**Picking one crystal from point defects in crystals that contain germanium by its change in volume per atom**

This search goes through 11 point defects in crystals that contain germanium, one at a time, until one shows a change in volume per atom of -0.54 % within 0.10 %. Method: rigid-ion Morse in LAMMPS 22 Jul 2025.

The candidates, with distance to the site's neighbours as known from earlier calculations:

| candidate | crystal structure | defect | mean distance to neighbours (Å) |
|---|---|---|---|
| ZrGeO4 | I4_1/a | 10% Si | 1.65 |
| Li2GeO3 | Cmc2_1 | Si-doped, cell of 36 atoms | 1.61 |
| Mg4GeSnO8 | P3m1 | Zn-doped, cell of 28 atoms | 2.25 |
| SiGeO4 | P-42_1m | Sn-doped, cell of 24 atoms | 2.00 |
| Sc2Ge2O7 | C2/m | Sn-doped, cell of 33 atoms | 1.91 |
| MgCoGeO4 | Imma | Sn-doped, cell of 28 atoms | 2.02 |
| CaGe2O5 | Pbam | Sn-doped, cell of 32 atoms | 2.01 |
| Mg2GeO4 | spinel | Si-doped, cell of 56 atoms | 1.63 |
| Zn2GeSnO6 | R3 | Si-doped, cell of 40 atoms | 1.86 |
| MnGeO3 | R-3 | Sn-doped, cell of 40 atoms | 2.01 |
| MgZnGe2O6 | R3 | Si-doped, cell of 40 atoms | 1.84 |

The choice follows earlier results for point defects in crystals that contain germanium: those with a larger distance to the site's neighbours mostly have a larger change in volume per atom as well.

First candidate: Zn-doped Mg4GeSnO8, with a change in volume per atom of -0.18 %. That is too high, so the next candidate should have a smaller distance to the site's neighbours: Sn-doped MgCoGeO4, with 2.02 Å, which gives 2.64 %. Sn-doped MgCoGeO4 breaks the rule of thumb: its result lies further from the target. The distance to the site's neighbours does not settle everything, and the search continues. Since the value is too high, Si-doped Mg2GeO4 is tried next for its smaller distance to the site's neighbours of 1.63 Å. It gives -0.82 %. A straight line through the last two results puts the target at a distance to the site's neighbours of about 1.66 Å. Of those left, ZrGeO4 with 10% Si comes nearest (1.65 Å) and gives -0.50 %. Found after four runs: this crystal is within the tolerance of the target value.